# Pressure as a control on the mean nearest-neighbour distance of GaCuSe2 (I-42d)

The task: find the pressure at which GaCuSe2 (I-42d) has a mean nearest-neighbour distance of 2.364 Å, within 0.003 Å. We calculate with WC in GPAW. We restrict the search to 0, 2, 4 and 6 GPa, since these are the only settings at which a run is possible.

Our first setting is 0 GPa. It gives 2.403 Å. The value so far is too high. Since pressure usually brings the atoms closer together, we move to 4 GPa, which gives 2.363 Å. This result meets the target within the tolerance, and the search ends.